Goal: the pressure at which the mean nearest-neighbour distance of V2O3 (R-3m) reaches 1.769 Å, within 0.001 Å. Calculations use PBE in SIESTA. The available settings are 0, 2, 4 and 8 GPa. No others can be run.

The search starts at 0 GPa, which gives 1.773 Å.

Pressure usually brings the atoms closer together. The value so far is too high. So 4 GPa is tried next. It gives 1.765 Å.

Drawing a straight line through the two latest runs points to about 2.0 GPa. So the next run is at 2 GPa, which gives 1.769 Å.

The target was 1.769 Å. This result is within the tolerance. No further runs are needed.